### Biaxial strain in the (0001) plane needed to reach a target density in CdHgSeS (P3m1)

For CdHgSeS (P3m1), the question is which biaxial strain in the (0001) plane gives a density of 6.87 g/cm³, within 0.01 g/cm³. Calculations with Stillinger-Weber, run in LAMMPS 22 Jul 2025, are used to answer it. Calculations are available only at the following settings: -2.4, -1.6, -0.8 and 0 %.

The first run, at 0 %, gives 6.66 g/cm³. Because stretching a crystal usually lowers its density, a result that is too low tells us which side to search on. The next run uses -0.8 % and gives 6.73 g/cm³. Drawing a straight line through the last two points gives about -2.40 % for the target. The nearest setting we can use is -2.4 %. It gives 6.88 g/cm³. The value is within the tolerance, which completes the search after three runs.